## Finding the right biaxial strain in the (010) plane for the volume per atom of Ta2WMoC4 (Amm2)

We looked for the biaxial strain in the (010) plane that brings the volume per atom of Ta2WMoC4 (Amm2) to 10.55 Å³, with a tolerance of 0.05 Å³, using r2SCAN in the unnamed code. The calculations could be done at -3, -1.5, 0, +1.5 and +3 % only.

We started at 0 % and got 10.93 Å³.

Since stretching a crystal usually gives it more volume and our value was too high, it made sense to try -3 % next. That run gave 10.40 Å³.

Following a straight line through the two latest points, the target should be at roughly -2.2 %. At -1.5 %, the closest setting available, we get 10.66 Å³.

In the end no setting worked. The settings -3 % and -1.5 % are neighbours, and 10.55 Å³ falls between their results, yet both miss the tolerance. The nearest is -1.5 %, giving 10.66 Å³, and a linear interpolation puts the target at roughly -2.1 %.